Finding the strain along [111] under uniaxial stress that gives BP (zinc blende) the wanted maximum zone-centre phonon frequency without LO shift

We searched for the strain along [111] under uniaxial stress that brings the maximum zone-centre phonon frequency without LO shift of BP (zinc blende) to 870 cm⁻¹ within 3 cm⁻¹, calculating each setting with PBEsol in VASP. Calculations are available only at -4.5, -3, -1.5 and 0 %, so the answer is limited to these settings.

The search began at 0 %, where the value is 810 cm⁻¹. With the first run at an extreme setting giving too low a value, there was only one way to go, and -3 % was run next, giving 851 cm⁻¹. The last two runs, joined by a straight line, suggest roughly -4.4 %, and the nearest setting we could use, -4.5 %, yields 870 cm⁻¹. That is close enough to the target, 870 cm⁻¹, and the search stops here after three runs.